Task: set the biaxial strain in the (11-20) plane so that the volume per atom of Al2AsP (R3m) is 21.0 Å³, within 0.1 Å³. Method: PBEsol. Program: VASP. Runs are possible only at -3.6, -2.4, -1.2 and 0 %.

First run at 0 %. Result: 21.7 Å³.

Result so far: too high. From physics, stretching a crystal usually gives it more volume. The search therefore continues with -1.2 %, which gives 21.3 Å³.

The last two runs define a straight line. It meets the target near -2.1 %. The closest setting is -2.4 %, which gives 21.0 Å³.

The target 21.0 Å³ is met within the tolerance. The search ends here.